Searching crystals of space group P-4m2 that contain oxygen for a target maximum zone-centre phonon frequency without LO shift

The question here is which of the 11 crystals of space group P-4m2 that contain oxygen comes to a maximum zone-centre phonon frequency without LO shift of 701.32 cm⁻¹, to within 10.00 cm⁻¹. Calculations are done one candidate at a time, with PBEsol in VASP 6.6.1.

Earlier calculations give the following values of mean nearest-neighbour distance for the candidates:

```
candidate   mean nearest-neighbour distance (Å)
ZrHfTi2O8                                1.9815
TaAlO4                                   1.9104
ZrHfSi2O8                                1.8305
ZrHf3O8                                  2.0621
Zr3GeO8                                  2.0131
Na3Ag3I2O2                               2.4523
CdCoO2                                   2.0014
GeSnO4                                   1.9262
YTaO4                                    2.0973
Hf3SnO8                                  2.0453
HfVO4                                    1.9751
```

Among crystals of space group P-4m2 that contain oxygen, a larger mean nearest-neighbour distance has mostly gone with a lower maximum zone-centre phonon frequency without LO shift in earlier results. The search used this as a guide.

1. The search begins with Zr3GeO8, whose maximum zone-centre phonon frequency without LO shift comes out at 689.06 cm⁻¹.
2. With the result too low, the next choice is CdCoO2, which has a smaller mean nearest-neighbour distance (2.0014 Å). The calculation gives 450.79 cm⁻¹.
3. The rule of thumb fails for CdCoO2: its result is further from the target than before. Mean nearest-neighbour distance therefore cannot be the only factor, and the search continues. To bring the value up, a candidate with a smaller mean nearest-neighbour distance is needed. ZrHfSi2O8, whose mean nearest-neighbour distance is 1.8305 Å, gives 866.62 cm⁻¹.
4. Draw a straight line through the last two results. It reaches the target near a mean nearest-neighbour distance of 1.8984 Å. The closest remaining candidate is TaAlO4 (1.9104 Å), and it gives 770.74 cm⁻¹.
5. On a linear estimate the target corresponds to a mean nearest-neighbour distance of about 1.9683 Å. Among those left, HfVO4 lies closest with 1.9751 Å. Its result is 700.30 cm⁻¹.

This crystal meets the target within the tolerance, and the search finished after five runs.